Among 10 crystals of three elements, a crystal is sought with a Fermi velocity of 5.3 ×10⁵ m/s, within a tolerance of 0.2 ×10⁵ m/s. The Fermi velocity of each candidate is calculated in turn with r2SCAN+D3(BJ), using GPAW. The structures used here are those obtained from a previous relaxation with PBE+D3(BJ).

Known values of the mean atomic mass for all candidates are collected in the table below.

| candidate | mean atomic mass (u) |
|---|---|
| GaAuO2 (P4mm) | 75 |
| AlCuO2 (P4/mmm) | 31 |
| AuSbS2 (P4mm) | 96 |
| CdSiN2 (P-6m2) | 42 |
| SrGeAs2 (P3m1) | 78 |
| In2BiSb (P4mm) | 140 |
| BePbN2 (P-6m2) | 61 |
| ZnGeN2 (P-6m2) | 42 |
| InAuO2 (P4mm) | 86 |
| ZnSnN2 (P-6m2) | 53 |

Previous results for crystals of three elements indicate that the Fermi velocity is mostly higher where the mean atomic mass is higher. This relation informs the selection.

For ZnGeN2, the first candidate, the calculation yields 3.4 ×10⁵ m/s. Since the value falls short of the target, the next candidate should have a higher mean atomic mass. The choice falls on BePbN2 (61 u), which gives 2.4 ×10⁵ m/s. The result for BePbN2 has moved away from the target, contrary to the rule of thumb, which indicates that the mean atomic mass is not the only factor involved. The search nonetheless continues. To raise the result, the search moves to a higher mean atomic mass, selecting InAuO2 (86 u). The value obtained is 5.2 ×10⁵ m/s. This crystal is therefore the one sought, and the search ends.